**Searching crystals of four elements for a target formation energy**

Among 11 crystals of four elements, the one with a formation energy of -2.425 eV/atom, within 0.100 eV/atom, is sought. The formation energy is calculated for one candidate at a time, with HSE06 in the unnamed code. Values of volume per atom from earlier calculations are available for all candidates. They are shown here.

```
candidate    structure  volume per atom (Å³)
Zr2TiSnO8         Pmma                  12.0
LiLuRhSb         F-43m                  17.4
In6SbAsP4         C222                  27.6
Al6SbAsP4         C222                  22.2
CaZrAl2O6          R32                   9.8
Ba3ZnP2O        P4/mmm                  31.3
Li6Si2SnF18         P3                  10.6
Ba3TiTa2O9       P-3m1                  13.3
Ba2LaRuO6          R-3                  15.5
LiScRhSb         F-43m                  16.2
CuAuPd4Sn2        Pmmm                  16.2
```

Earlier results are available for crystals of four elements. They show that those with a larger volume per atom mostly have a higher formation energy, and the candidates are chosen accordingly. For In6SbAsP4, taken first, a formation energy of -0.295 eV/atom is found. This is too high. So a crystal with a smaller volume per atom is taken next: Ba2LaRuO6, with 15.5 Å³. It gives -2.465 eV/atom. This crystal meets the requirement. The search is finished after two runs.